## Determination of the strain along [100] under uniaxial stress that sets the density of ZrHfC2 (P4/mmm)

Question: at which strain along [100] under uniaxial stress does the density of ZrHfC2 (P4/mmm) reach 10.145 g/cm³, within 0.020 g/cm³? Calculations with LDA in VASP 6.6.1 are used to answer it. Only the settings -4.5, -3, -1.5 and 0 % are accessible to the calculations.

The search starts at 0 %, which gives 9.937 g/cm³.

The current value is too low. Since stretching a crystal usually lowers its density, the next run moves to -1.5 %, which gives 10.023 g/cm³.

Fitting a straight line to the last two results puts the target near -3.6 %. The run is made at -3 %, the nearest available setting, and gives 10.109 g/cm³.

Still short of the target, so the setting is pushed further to -4.5 %. Result: 10.194 g/cm³.

Between -4.5 % and -3 % there is no further setting, and the target of 10.145 g/cm³ lies between their two results. Neither result is within the tolerance. The best available result is 10.109 g/cm³ for -3 %. A straight line through both results crosses 10.145 g/cm³ at about -3.6 %.

For reference, the runs described above are listed below in order of execution.

```
strain (%)  density (g/cm³)
0                     9.937
-1.5                 10.023
-3                   10.109
-4.5                 10.194
```